In this exercise, the shear modulus of 15 crystals that contain calcium is calculated one at a time with PBE in VASP until one comes within 4.0 GPa of 107.5 GPa.

Before starting, look at the formation energy of the candidates, which earlier calculations provide:

<table>
<tr><th>candidate</th><th>formation energy (eV/atom)</th></tr>
<tr><td>CaSb2O6 (Fm-3m)</td><td>−1.622</td></tr>
<tr><td>NaCaLaCl6 (P312)</td><td>−2.273</td></tr>
<tr><td>CaIn2SbP (P6_3mc)</td><td>−0.477</td></tr>
<tr><td>Ca3ZnO4 (Pm-3m)</td><td>−2.492</td></tr>
<tr><td>CaPt2 (cubic Laves)</td><td>−0.935</td></tr>
<tr><td>CaTa2O6 (Fm-3m)</td><td>−2.936</td></tr>
<tr><td>Ca3ZnO4 (R-3m)</td><td>−2.520</td></tr>
<tr><td>Ca4AsPI2 (C2/m)</td><td>−1.462</td></tr>
<tr><td>CaNb2O6 (Fm-3m)</td><td>−2.794</td></tr>
<tr><td>Ca2ZnPt (Amm2)</td><td>−0.650</td></tr>
<tr><td>Ca6BiPCl6 (P4/mmm)</td><td>−1.910</td></tr>
<tr><td>CaMgAsBr (Pmm2)</td><td>−1.061</td></tr>
<tr><td>CaZnCdS3 (P3m1)</td><td>−1.042</td></tr>
<tr><td>Sr5Ca3 (I4/mmm)</td><td>0.018</td></tr>
<tr><td>Ca6SbPCl6 (P4/mmm)</td><td>−1.956</td></tr>
</table>

Earlier results for crystals that contain calcium show that those with a higher formation energy mostly have a lower shear modulus, and this guides the choice.

First, Ca3ZnO4 (R-3m) is calculated, giving 38.7 GPa. Too low. A lower formation energy is needed, so CaTa2O6 (−2.936 eV/atom) is next, giving 107.2 GPa. This crystal matches the target of 107.5 GPa within the tolerance, so it is the one we were looking for.